# The band gap across crystals that contain zirconium: a search for one value

Our goal is a band gap of 3.208 eV, within 0.100 eV, among 8 crystals that contain zirconium. We compute the band gap of one candidate after another with LDA in VASP 6.6.1.

Earlier calculations give the mean nearest-neighbour distance of each candidate:

| candidate | structure | mean nearest-neighbour distance (Å) |
|---|---|---|
| ZrIr3 | Cu3Au type | 2.773 |
| BaCaZr2O6 | Amm2 | 2.134 |
| ZrMo4N5 | Immm | 2.115 |
| Zr2HfTiO8 | P1 | 2.005 |
| BaCaZr2O6 | P4/mmm | 2.213 |
| Zr2Ge2SeS | P4mm | 2.661 |
| ZrMn2 | P6_3/mmc | 2.530 |
| ZrHfO4 | C2/c | 2.051 |

Among crystals that contain zirconium, a larger mean nearest-neighbour distance mostly goes with a smaller band gap, according to earlier results. This guides our next pick.

We begin the search with BaCaZr2O6 (Amm2) and obtain 3.326 eV.

Since the value lies above the target, we move to a larger mean nearest-neighbour distance and take BaCaZr2O6 (P4/mmm), at 2.213 Å. It yields 3.183 eV.

So this is the crystal we want. The search takes two runs in total.